## Thickness of a film with (110) faces as a means of setting the minimum direct gap of GaN (zinc blende)

This study seeks the thickness of a film with (110) faces that brings the minimum direct gap of GaN (zinc blende) to 1.669 eV, within 0.003 eV, by means of PBEsol calculations with VASP. In the present work, only the settings 6.4, 7.9, 9.5 and 11.1 Å were accessible to calculation.

A first calculation is made at 11.1 Å, giving 1.595 eV.

A result that is too low at the outermost setting leaves only one direction open. The subsequent run therefore used 7.9 Å, for which the value was 1.669 eV.

With this result inside the tolerance, the search is complete after two runs in total.